I wanted the number of layers at which PbBr2 (Cmce) has a band gap of 2.78 eV, to within 0.01 eV. To find it, I ran rev-vdW-DF2 in VASP. Runs are possible at 1, 2, 3 and 4 layers and at no other settings.

I began with 3 layers and got 2.51 eV.
The result is too low. I made a second run at 4 layers to find the direction, and it gives 2.48 eV.
I reversed direction and ran 1 layer, which gives 2.78 eV.
The target of 2.78 eV is met within the tolerance, and the search stops.

I have put every run from the steps above into the following table, in the order they were made.

| layers | band gap (eV) |
|---|---|
| 3 | 2.51 |
| 4 | 2.48 |
| 1 | 2.78 |